Among 16 point defects in crystals that contain nitrogen, I looked for one with a change in volume per atom of 0.93 % to within 0.20 %. The calculations were done with PET-OMAD-S in UPET, one candidate at a time.

Here is the distance to the site's neighbours of each candidate, as known from earlier calculations:

```
candidate     crystal structure                      defect  mean distance to neighbours (Å)
TaMoN2                     P3m1                     6.25% C                            2.158
Zr3HfCN3                   I4mm                     16.7% O                            2.355
B3AsN2                     P3m1  Se-doped, cell of 24 atoms                            1.970
Ga4InN5                     R3m  Si-doped, cell of 30 atoms                            1.805
HfSi4GeN8                 F-43m                     12.5% O                            1.960
Ti3CN2                    P-3m1  Sn-doped, cell of 24 atoms                            2.194
In6AsN5                      R3                    8.33% Ti                            1.968
GeN2                       Pa-3                     3.12% F                            2.047
Hf5TiC2N4                  C2/m                      10% Zr                            2.289
Hf2NbN3                   P-3m1  Sb-doped, cell of 24 atoms                            2.297
AlGa2InAs2N2               Pmm2                    12.5% Hg                            2.356
AlGa3As2N2                 P3m1                      25% Te                            3.216
Zr2TaNbN4                  Pmm2  Sb-doped, cell of 32 atoms                            2.337
Si2GeN4                     R3m  Al-doped, cell of 28 atoms                            1.865
TiN                   rock salt  Rh-doped, cell of 32 atoms                            2.125
RuWN                     P4/nmm                     12.5% C                            2.039
```

The choice was guided by earlier results for point defects in crystals that contain nitrogen, where those with a larger distance to the site's neighbours mostly had a larger change in volume per atom.

1. Starting with Sb-doped Hf2NbN3, the result was 2.86 %.
2. The result lies above the target. The next candidate was Al-doped Si2GeN4, with a smaller distance to the site's neighbours of 1.865 Å, and it gave 0.24 %.
3. The linear estimate from the last two results is a distance to the site's neighbours of about 1.979 Å. The remaining candidate nearest to that is Se-doped B3AsN2, at 1.970 Å, and it gave 0.59 %.
4. From the two latest results, a straight line suggests a distance to the site's neighbours of roughly 2.072 Å. Among the remaining candidates, GeN2 with 3.12% F is closest with 2.047 Å. Its result was 1.02 %.

That matches the target of 0.93 % within the tolerance, so this is the crystal I was looking for. It took four runs to find it.